Crystals that contain tantalum screened for a target density

The task is to find a crystal among 8 crystals that contain tantalum whose density is 9.5 g/cm³. A deviation of 0.2 g/cm³ is allowed. We calculate one candidate after another with MACE-MPA-0 in MACE 0.3.16. For all candidates, the mean atomic mass is known in advance. It is listed below.

| candidate | structure | mean atomic mass (u) |
|---|---|---|
| TaCoIrRu | Pmmm | 133.3 |
| TiTa2VC2 | P3m1 | 80.8 |
| TaNbAsP | Pmm2 | 94.9 |
| TaNb4C2N3 | P-6m2 | 61.9 |
| Ta3NbO10 | P1 | 56.8 |
| TaAlO4 | I4_1/a | 45.3 |
| Ta2Mo3 | Fmmm | 129.9 |
| MgTa | CsCl type | 102.6 |

Earlier results for crystals that contain tantalum show a trend. Those with a higher mean atomic mass mostly have a higher density. We use this to choose the next candidate.

The first candidate is TaCoIrRu. Its density comes out as 15.7 g/cm³. The last result is too high. We therefore try TaNb4C2N3, whose mean atomic mass of 61.9 u is lower. This gives 9.1 g/cm³. The last result is too low. We therefore try TaNbAsP, whose mean atomic mass of 94.9 u is higher. This gives 9.5 g/cm³. This crystal meets the tolerance. The search ends after three runs.